At what biaxial strain in the (001) plane is the volume per atom of HfSi5N8 (I-4) equal to 10.862 Å³, within 0.009 Å³? We settle this with PET-OMat-S calculations in UPET 0.3.1. Calculations can be done at 0, +1, +2 and +3 % and at no other settings.

A first run at 0 % comes out at 10.681 Å³. So far the result is too low. We know that stretching a crystal usually gives it more volume. That points us to +1 %, and this run gives 10.749 Å³. A straight line through the last two runs reaches the target at about +2.7 %. The nearest available setting is +3 %, and it gives 10.864 Å³. This is within the tolerance, and no further runs are needed.

For reference, every run from this section is collected in the following table, from first to last.

| strain (%) | volume per atom (Å³) |
|---|---|
| 0 | 10.681 |
| 1 | 10.749 |
| 3 | 10.864 |